# Searching crystals with the cubic perovskite structure that contain oxygen for a target lattice parameter a

Sought: a crystal among 12 crystals with the cubic perovskite structure that contain oxygen with a lattice parameter a of 4.2042 Å, to within 0.0100 Å. Calculations use vdW-DF in SIESTA, one candidate after another.

The mean atomic mass of each candidate is already known:

```
candidate,mean atomic mass (u)
TaHgO3,86
SrTiO3,37
KTaO3,54
PbTiO3,61
CaVO3,28
HfPbO3,87
SnPbO3,75
LaAlO3,43
TaCdO3,68
CaMoO3,37
TaZnO3,59
PbZrO3,69
```

Earlier results for crystals with the cubic perovskite structure that contain oxygen show that those with a higher mean atomic mass mostly have a larger lattice parameter a, and this guides the choice.

The first candidate is PbTiO3, and its lattice parameter a comes out as 4.0084 Å. Too low, so the search moves to a higher mean atomic mass. HfPbO3, at 87 u, gives 4.1982 Å. This crystal meets the target within the tolerance, which ends the search.